**Finding the strain along [001] under uniaxial stress at which MnNi (CsCl type) reaches a given volume per atom**

Calculations with MEAM in LAMMPS 22 Jul 2025 are used to find the strain along [001] under uniaxial stress that brings the volume per atom of MnNi (CsCl type) to 11.722 Å³, within 0.006 Å³. Calculations are available only at the following settings: -2, -1, 0, +1 and +2 %.

At +2 %, the first run yields 11.601 Å³. Since the first run sat at the edge of the available settings and fell short, the next run uses +1 % from the remaining side. The result is 11.643 Å³. A linear estimate from the last two runs points to about −0.9 %. The closest setting available is −1 %, which gives 11.707 Å³.

The change was in the right direction but too small. Going on to −2 % gives 11.724 Å³. With this value inside the tolerance, the search is complete after four runs. An interpolation between the runs gives about −1.88 % for exactly 11.722 Å³.